Adjusting pressure to reach a specified lattice parameter a in Sr2HfPbO6 (Fm-3m)

Target: a lattice parameter a of 8.236 Å (tolerance 0.004 Å) for Sr2HfPbO6 (Fm-3m), to be reached by adjusting the pressure. Method PBEsol, code VASP 6.6.1. The available settings are 0, 1.5, 3 and 4.5 GPa, and runs at any other setting are not possible.

Starting at 0 GPa gives 8.313 Å. Because pressure usually shortens the lattice parameters, a value that is too high calls for a move toward 1.5 GPa. That run gives 8.287 Å. The last two results, joined by a straight line, reach the target at about 4.4 GPa. At 4.5 GPa, the nearest available setting, the result is 8.236 Å. This is within the tolerance, and the search ends after three runs.